Looking for a minimum direct gap of 5.5 eV within 0.2 eV among 13 crystals that contain rubidium, calculating one candidate at a time with PBE0 in VASP 6.6.1. The structures used here were relaxed with PBEsol first.

The mean atomic mass of each candidate is already known:

| candidate | mean atomic mass (u) |
|---|---|
| Rb2Te (antifluorite) | 99.51 |
| RbK3Na4Te4 (P-43m) | 67.09 |
| CsRbGe2I6 (Pm) | 112.50 |
| CsRbGe2Cl6 (Pm) | 57.63 |
| RbTl2BiI6 (Fm-3m) | 146.46 |
| CsRbScTlCl6 (F-43m) | 68.04 |
| RbMnSb (P4/nmm) | 87.39 |
| CsRbHfF6 (P3m1) | 56.76 |
| Rb2NiF6 (Fm-3m) | 38.18 |
| RbGeI2Br (Cm) | 98.36 |
| RbIF2 (R-3m) | 62.59 |
| RbLi2BiI6 (Fm-3m) | 106.97 |
| CsRbTiF6 (P3m1) | 42.25 |

Among crystals that contain rubidium, a higher mean atomic mass mostly goes with a smaller minimum direct gap in earlier results. We use that to guide the choice.

1. The first run is RbGeI2Br, giving 2.1 eV.
2. That falls short. Trying a lower mean atomic mass with CsRbHfF6 (56.76 u) gives 10.3 eV.
3. Going by a linear estimate, the target sits at a mean atomic mass of about 81.11 u. We ran RbMnSb (87.39 u), the closest left, and got 2.4 eV.
4. A straight line through the last two results puts the target at a mean atomic mass of about 75.37 u. Of those left, CsRbScTlCl6 (68.04 u) is closest, and it gives 5.2 eV.
5. Drawing a straight line through the two latest points suggests a mean atomic mass near 65.97 u. So next is RbK3Na4Te4 (67.09 u): 3.5 eV.
6. That went the wrong way for RbK3Na4Te4. Mean atomic mass clearly isn't the whole story, but the search goes on. Being below the target, this result leads us to CsRbGe2Cl6, which has a lower mean atomic mass of 57.63 u. The calculation returns 5.4 eV.

This one fits 5.5 eV within the tolerance, so the search ends here after six runs.